**A chosen formation energy sought among crystals that contain aluminium**

For 9 crystals that contain aluminium, the aim was to find one with a formation energy of -1.5395 eV/atom, within 0.0900 eV/atom. The formation energy was obtained one candidate at a time, with r2SCAN in VASP.

From earlier calculations, the following values of volume per atom are available for the candidates:

```
candidate   structure  volume per atom (Å³)
AlW2Mo           Imm2                 15.52
AlAuO2           P3m1                 12.99
TiAl8CoNi4       P2/m                 13.59
Al2Ga3InN6         Cm                 11.70
Al3InP4         P-43m                 21.65
ScAlIn2N4        Cmmm                 11.36
AlIn4Sb5           Cm                 33.99
LuAlO3             Cm                 11.91
Al2Ge2O7         C2/c                 11.48
```

For crystals that contain aluminium, a larger volume per atom has been found in earlier results to go mostly with a higher formation energy. The choice was guided by this.

A value of -3.3870 eV/atom was obtained for LuAlO3, the first candidate. Too low a result was obtained, and the next candidate, AlW2Mo, was picked for its larger volume per atom of 15.52 Å³. Its result is -0.0120 eV/atom. A straight line through the last two results puts the target at a volume per atom of about 13.89 Å³. Of the candidates left, TiAl8CoNi4 comes nearest (13.59 Å³), and it gave -0.5578 eV/atom. To bring the result down, AlAuO2 was taken next, as its volume per atom of 12.99 Å³ is smaller. It gave -1.5205 eV/atom. This agrees with the target of -1.5395 eV/atom within the tolerance, and the search was concluded with this crystal. In total, four runs were made.